### A search among crystals that contain nitrogen for a given band gap

Among 14 crystals that contain nitrogen, a crystal is sought whose band gap lies within 0.10 eV of 3.11 eV. The band gap is obtained candidate by candidate from PBEsol calculations in CP2K 2026.2. Prior to these calculations, the crystal structures had been relaxed with PBE. The table below gives the known mean atomic mass for every candidate.

| candidate | structure | mean atomic mass (u) |
|---|---|---|
| TiHgSbN | P3m1 | 96.06 |
| Y2ScInN4 | R3m | 49.20 |
| Ti3MoN2 | Imm2 | 44.59 |
| Si3Ge3N8 | Cc | 29.59 |
| Y2Sc3AlN6 | Cm | 35.31 |
| Ge3N4 | P31c | 39.13 |
| Y2Sc3InN6 | Cm | 42.63 |
| CrMoN2 | R-3m | 43.99 |
| TiNbN2 | P4/mmm | 42.20 |
| Si3N4 | P31c | 20.04 |
| YSc2InN4 | R3m | 43.71 |
| ZrHf4CN4 | R3m | 87.32 |
| ZrHfVN3 | P-3m1 | 60.45 |
| Sc3In2N5 | R-3m | 43.45 |

The choice among the candidates draws on earlier results for crystals that contain nitrogen, in which those with a higher mean atomic mass mostly have a smaller band gap.

The search started from Y2Sc3InN6, for which the calculated band gap is 0.55 eV. The result lies below the target. Accordingly, Si3N4 was selected, whose mean atomic mass of 20.04 u is lower. Its calculation yielded 4.66 eV. The last two results, taken on a straight line, point to a mean atomic mass of approximately 28.56 u. This is best matched among the remaining crystals by Si3Ge3N8, with 29.59 u. The result was 3.06 eV. This crystal meets the requirement, and the search is accordingly closed.